# A search for formation energy among crystals that contain scandium

Target: a formation energy of -0.62 eV/atom, within 0.10 eV/atom. Candidates: 16 crystals that contain scandium. Method: r2SCAN in the unnamed code, one calculation per candidate. Here is the mean nearest-neighbour distance for each candidate, taken from earlier calculations.

```
candidate    structure  mean nearest-neighbour distance (Å)
ScGa4In3O12       C2/m                                 1.98
Sc5InN6           P2/m                                 2.24
ScHfTaO6        P4_2nm                                 2.01
LuScO3          I4/mcm                                 2.08
LiScO2            R-3m                                 1.85
Sc2C             Fd-3m                                 2.29
Sc2GaCu         P4/mmm                                 2.85
ScGaN2            Pmmn                                 2.13
ScAl2Cu3O6        C2/m                                 1.88
ScCu2N2Cl        P-6m2                                 2.10
Sc2O3             R-3c                                 2.06
ScTiSi          P4/nmm                                 2.73
Sc4Zn2CuIr        R-3m                                 2.82
ScTaMnCo          P4mm                                 2.62
Sc3ZnGaCdO8        R3m                                 2.04
Sc2PSe            R-3m                                 2.66
```

For crystals that contain scandium, earlier data suggest the mean nearest-neighbour distance and the formation energy mostly rise together: a larger mean nearest-neighbour distance usually means a higher formation energy. This steers the search.

1. For the first candidate, ScTiSi, the calculated formation energy is -0.75 eV/atom.
2. Below target. Next is Sc4Zn2CuIr, chosen for its larger mean nearest-neighbour distance (2.82 Å), and it gives -0.59 eV/atom.

That matches -0.62 eV/atom closely enough, so this crystal is the one.